The question is which of 15 crystals that contain lead has an elastic constant C11 of 199.26 GPa, to within 6.00 GPa. The elastic constant C11 is calculated for one candidate at a time with MACE at the MACE-MPA-0 level. The formation energy of every candidate is already known from previous calculations. The values are as follows.

| candidate | structure | formation energy (eV/atom) |
|---|---|---|
| CaPt3PbO8 | R3m | −1.195 |
| Ge5Pb | P3m1 | 0.130 |
| BaAl2PbO6 | P4/mmm | −2.305 |
| Zn5PbTe5Se | P3m1 | −0.458 |
| Ge5Sn4Pb | R3m | 0.100 |
| AgAuPb4 | I422 | −0.035 |
| ZrPb2O6 | P-3m1 | −1.726 |
| Ba3ZrPb2O9 | P-3m1 | −2.358 |
| Ru2Pb2O5 | P4/mmm | −0.905 |
| GeSn2Pb2 | R3m | 0.168 |
| BaPbP | P-6m2 | −0.514 |
| KPbBr3 | cubic perovskite | −1.350 |
| CaCu2PbSe4 | P4/mmm | −0.560 |
| ZnPb2Se3 | I4/mmm | −0.463 |
| Zn4PbSeS4 | R3m | −0.667 |

Earlier results for crystals that contain lead show that those with a higher formation energy mostly have a lower elastic constant C11, and this guides the choice of candidate. The calculation for Ge5Sn4Pb, the first candidate, yields 63.36 GPa. Being too low, the result points towards a lower formation energy. The choice falls on ZrPb2O6 (−1.726 eV/atom), which gives 184.68 GPa. As the result falls short of the target, the next candidate should have a lower formation energy. BaAl2PbO6, with −2.305 eV/atom, yields 168.58 GPa. That BaAl2PbO6 moves the result away from the target indicates that the formation energy is only a partial guide. The search is continued. To raise the result, a candidate with a lower formation energy is needed, and Ba3ZrPb2O9 (−2.358 eV/atom) is calculated next, giving 198.74 GPa. This is the crystal that was looked for, and no further candidates need be examined.